This search looks among 16 crystals that contain sodium for one with a maximum zone-centre phonon frequency without LO shift of 139.71 cm⁻¹, within 20.00 cm⁻¹. Candidates are calculated one by one with SevenNet-0 in SevenNet. Earlier calculations give the bulk modulus of each candidate. The table lists these values.

| candidate | structure | bulk modulus (GPa) |
|---|---|---|
| Na2GaCoO4 | P-3m1 | 87.1 |
| NaAg4P2 | R-3m | 51.5 |
| Na4TaO4 | I4/m | 40.7 |
| NaInS | P4/mmm | 17.2 |
| NaNb2AgO6 | R3 | 106.9 |
| NaScF4 | R-3m | 60.8 |
| Na2YSe2F | Cmmm | 49.4 |
| Na2YTe2F | Cmmm | 30.5 |
| Na2CuGe2O6 | P2_1/c | 36.1 |
| NaCu3O2 | R-3m | 69.1 |
| NaPd4Sb2 | R-3m | 62.5 |
| NaLaSn2O6 | P4/mmm | 136.5 |
| Ba3Na2Sr3 | R3m | 19.0 |
| NaCl | rock salt | 25.6 |
| NaCoCuS2 | P3m1 | 42.8 |
| Na3AuO | Pm-3m | 32.9 |

We choose candidates using a trend in earlier results for crystals that contain sodium. In these, the maximum zone-centre phonon frequency without LO shift is mostly higher when the bulk modulus is higher.

We start with Ba3Na2Sr3, which gives 96.63 cm⁻¹.

The value falls short of the target. Na2YTe2F, whose bulk modulus is higher at 30.5 GPa, is calculated next. It gives 162.05 cm⁻¹.

A straight line through the last two results puts the target at a bulk modulus of about 26.6 GPa. Of the candidates left, NaCl comes nearest, with 25.6 GPa. It gives 148.53 cm⁻¹.

This crystal is the one we looked for. The search ends here.